For ScN (rock salt), the aim is to find the biaxial strain in the (001) plane at which the maximum zone-centre phonon frequency without LO shift comes to 382 cm⁻¹, within 4 cm⁻¹, using PBEsol calculations in Quantum ESPRESSO. Only the settings -2.25, -1.5, -0.75 and 0 % were available for the runs.

A first run is made at 0 % and gives 304 cm⁻¹. Because the opening run already used the outermost setting and came out too low, the search could move in one direction only. The next run used −0.75 %, with the result 327 cm⁻¹. Linear estimation from the last two runs gives about −2.54 %. Of the available settings, −2.25 % lies nearest, and it yields 379 cm⁻¹. Since this result is close enough to the target of 382 cm⁻¹, the search ends.